Among 12 crystals of four elements, we look for a crystal whose band gap equals 1.903 eV within 0.200 eV. Each candidate is calculated in turn with HSE06 in VASP 6.6.1. Before these calculations, the crystal structures are relaxed with PBE.

We list the known mean atomic mass of all candidates below.

```
candidate,mean atomic mass (u)
MgZnW2O8 (P2),49
ScGa2BN4 (Pm),31
ScTaPb2S6 (Fm-3m),83
Rb4CuPBr3 (P-6m2),75
ZnSnSeC (I2_12_12_1),69
Ga6SbAs4P (R3),73
LiFePO4 (I-4),23
GaIn3Sb3P (Pmm2),101
Cs2HgPdI6 (I4/mmm),133
TaInSi2O8 (I-4m2),40
AlCo4CuSe8 (F-43m),68
YAl2BN4 (Pm),26
```

In earlier results for crystals of four elements, the band gap is mostly smaller where the mean atomic mass is higher. This guides which candidate we examine next. The search begins with GaIn3Sb3P, which yields 0.157 eV. Since the result is too low, the next candidate has a lower mean atomic mass. For AlCo4CuSe8 (68 u), we obtain 1.120 eV. The straight line through the last two results meets the target at a mean atomic mass of about 41 u, so TaInSi2O8, with 40 u, comes next. It gives 5.197 eV. Being above the target, this points to a crystal with a higher mean atomic mass, and MgZnW2O8, at 49 u, yields 4.322 eV. Search terminated without result. From the results so far and the search rule, the sought crystal should have a mean atomic mass between 49 u and 68 u. None of the untried candidates falls in this interval. Closest value obtained: 1.120 eV, for AlCo4CuSe8.